Crystals that contain tantalum: screening by formation energy

Which of 11 crystals that contain tantalum has a formation energy of -0.220 eV/atom, within 0.050 eV/atom? To answer this, the formation energy is computed for each candidate in turn, with PBE in GPAW. Values of mean nearest-neighbour distance from earlier calculations are available for all candidates and are given below.

```
candidate           mean nearest-neighbour distance (Å)
Ta2Mo (P-3m1)                                    2.7839
ZrTa4WC6 (P3m1)                                  2.2321
TaSiAs (P4/nmm)                                  2.6232
TiTa (CsCl type)                                 2.8349
Ti3Ta2VN6 (Amm2)                                 2.1319
TiTaNb2Co8 (P3m1)                                2.4893
Na2TaNbO6 (Fm-3m)                                2.1496
TaNbMo2 (P2/m)                                   2.7664
HfTa2Si9C12 (P31m)                               1.9329
TaNbGa6 (C2/m)                                   2.7080
TaFeS4 (Cmmm)                                    2.3134
```

Earlier results for crystals that contain tantalum show that a larger mean nearest-neighbour distance mostly goes with a higher formation energy. This tendency guided the choice of candidates.

1. Ti3Ta2VN6 is calculated first and gives -1.313 eV/atom.
2. To raise the result, a candidate with a larger mean nearest-neighbour distance is selected: TaSiAs (2.6232 Å), giving -0.509 eV/atom.
3. A linear estimate based on the two most recent results suggests a mean nearest-neighbour distance near 2.7998 Å. Calculated next is Ta2Mo, the nearest remaining at 2.7839 Å, giving -0.093 eV/atom.
4. A straight line through the last two results puts the target at a mean nearest-neighbour distance of about 2.7348 Å. Of the remaining candidates, TaNbGa6 comes nearest, with 2.7080 Å, and gives -0.245 eV/atom.

This crystal is therefore the one sought.